We have 11 crystals that contain zinc, and we want to find one with a band gap of 1.9 eV, within 0.1 eV. The band gap is calculated with PBEsol0 in VASP, one candidate at a time. The crystal structures used here were relaxed beforehand with a different method, PBE.

Before we start, it helps to look at the known mean atomic mass of each candidate, listed below.

| candidate | mean atomic mass (u) |
|---|---|
| ZnCdHg2S4 (P-42m) | 88.4 |
| ZnGa2Te4 (I-4) | 102.2 |
| ZnCdHg2S4 (Cm) | 88.4 |
| MgZn5O6 (P-3m1) | 37.3 |
| ZnCd2HgSe2S2 (R3m) | 89.1 |
| ZnIn2Te4 (I-4) | 115.1 |
| ZnPbSeS (R3m) | 95.9 |
| MgZnO2 (P3m1) | 30.4 |
| ZnHgSeS (R3m) | 94.3 |
| ZnCdSeS (P3m1) | 72.2 |
| ZnCdSeS (R3m) | 72.2 |

Among crystals that contain zinc, a higher mean atomic mass mostly goes together with a smaller band gap, as earlier results show. This gives us a useful hint for choosing the next candidate.

We begin the search with ZnCd2HgSe2S2. The result is 1.5 eV. Since the value is too low, a crystal with a lower mean atomic mass is chosen next. This is ZnCdSeS (R3m), with 72.2 u, and it gives 2.6 eV. Since the value exceeds the target, the next candidate should have a higher mean atomic mass. The calculation for ZnCdHg2S4 (P-42m), whose mean atomic mass is 88.4 u, gives 1.9 eV. This falls within the tolerance, so the search is complete after three runs, and this crystal is our answer.